### A search among crystals of space group P6_3 for a chosen band gap

Here the question is which of 8 crystals of space group P6_3 reaches a band gap of 3.8 eV, give or take 0.1 eV. The band gap is computed for one candidate at a time, with PBEsol in ABINIT.

Each candidate is listed with its mean atomic mass, which is known beforehand.

\begin{tabular}{lr}
\hline
candidate & mean atomic mass (u) \\
\hline
LiSe3I & 74 \\
KGaSnO4 & 42 \\
LiIO3 & 36 \\
LuH3O3 & 32 \\
KGaSiO4 & 29 \\
KGaGeO4 & 35 \\
LiS3I & 46 \\
KAlSiO4 & 23 \\
\hline
\end{tabular}

Earlier results for crystals of space group P6_3 show that those with a higher mean atomic mass mostly have a smaller band gap, and we use this to guide the choice.

1. Starting with KGaSiO4, we obtain 4.0 eV.
2. The result is too high. Going to a higher mean atomic mass leads us to LuH3O3 (mean atomic mass 32 u), with a result of 3.8 eV.

That is within the tolerance, so the search ends with this crystal.